Search over strain along [010] under uniaxial stress for a target volume per atom of CoNi2Cu (P2/m)

This section finds the strain along [010] under uniaxial stress giving CoNi2Cu (P2/m) a volume per atom of 11.144 Å³, within 0.007 Å³, using EAM calculations in LAMMPS. Calculations are available only at -2.4, -1.6, -0.8 and 0 %.

Run 1: 0 %, result 11.168 Å³. The current value is too high. Since stretching a crystal usually gives it more volume, the next setting is −0.8 %, which gives 11.131 Å³. The target 11.144 Å³ is bracketed but not met. The results for −0.8 % and 0 %, two neighbouring settings, both miss the tolerance. −0.8 % is the closer of the two, with 11.131 Å³. A linear fit through both results meets 11.144 Å³ at about −0.52 %.